Out of 12 crystals that contain hydrogen, one with a maximum zone-centre phonon frequency without LO shift of 722.2 cm⁻¹ is wanted, within 80.0 cm⁻¹. The maximum zone-centre phonon frequency without LO shift of each candidate is calculated separately, with PBE in Quantum ESPRESSO. Previous calculations provide the mean nearest-neighbour distance for all candidates, summarised here.

| candidate | structure | mean nearest-neighbour distance (Å) |
|---|---|---|
| Li2HIO | Pnma | 1.711 |
| HgHF | half-Heusler | 2.391 |
| ZrH | P4_2/mmc | 2.046 |
| MgTlH3 | cubic perovskite | 2.186 |
| NaLi3H4 | Pmmm | 2.056 |
| KNaH2S2 | Pm | 1.861 |
| CsRbH2 | P4/mmm | 3.128 |
| Sr2H3I | P-3m1 | 2.668 |
| Ba3CaH8 | Pm-3m | 2.552 |
| SrH2 | fluorite | 2.540 |
| SiTeH2 | P4/mmm | 1.966 |
| CsTlHBr | P4mm | 2.780 |

In earlier results for crystals that contain hydrogen, the mean nearest-neighbour distance and the maximum zone-centre phonon frequency without LO shift mostly move in opposite directions, so that a larger mean nearest-neighbour distance tends to mean a lower maximum zone-centre phonon frequency without LO shift. The candidates are picked with this in mind. First, Ba3CaH8 is calculated, giving 961.0 cm⁻¹. That is too high. A candidate with a larger mean nearest-neighbour distance is needed, so Sr2H3I (2.668 Å) comes next and gives 928.3 cm⁻¹. This is too high, so the next candidate has a larger mean nearest-neighbour distance: CsTlHBr, whose mean nearest-neighbour distance is 2.780 Å. It gives 748.6 cm⁻¹. That value is close enough to 722.2 cm⁻¹, so this crystal is the one sought, found after three runs.